At what pressure does the density of LiVSe2 (R-3m) reach 5.35 g/cm³, to within 0.02 g/cm³? This question is addressed here by calculations with PBEsol in the unnamed code. The set of settings at which calculations were possible is limited to 0, 2, 4 and 6 GPa.

Calculated at 0 GPa, the value is 5.03 g/cm³.

The search has so far produced a value that is too low. As pressure raises the density, the next run is made at 4 GPa, which returns 5.36 g/cm³.

Since this agrees with the target of 5.35 g/cm³ to within the tolerance, the search concludes after two runs.

The runs, when interpolated, suggest that the value would equal 5.35 g/cm³ exactly at about 3.88 GPa.